## Finding the share of Cs replaced by K that gives Cs2Se3 (Cmc2_1) a chosen volume per atom

At which share of Cs replaced by K does the volume per atom of Cs2Se3 (Cmc2_1) reach 31.81 Å³, within 0.40 Å³? Calculations with PBE in Quantum ESPRESSO answer this. Runs are possible only at 0, 25, 50, 75 and 100 %.

The first run is at 75 % and gives 33.82 Å³. The value is too high. A single run gives no direction, so the next try is at 25 %. The result is 38.60 Å³. A straight line through the last two runs reaches the target near 96 %. The nearest available setting is 100 %, which gives 31.61 Å³. This lies within the tolerance. The search ends after three runs.